Using VASP with PBE, we change the share of Ge replaced by Si for Ge (diamond) until its lattice parameter a lies within 0.010 Å of 5.465 Å. Runs can be done only at 0, 37.5, 50, 87.5 and 100 %.

Starting point: 0 %, giving 5.759 Å. The first run used an end setting of the range and its result was too high, so only settings on one side remain. The next is 37.5 %, which gives 5.633 Å. From a straight line through the last two points, the target lies at about 87 %. At 87.5 %, the nearest available setting, the run gives 5.499 Å. The change helped but was not enough. At 100 %, further along, the result is 5.469 Å. The result is close enough to 5.465 Å, and the search ends here.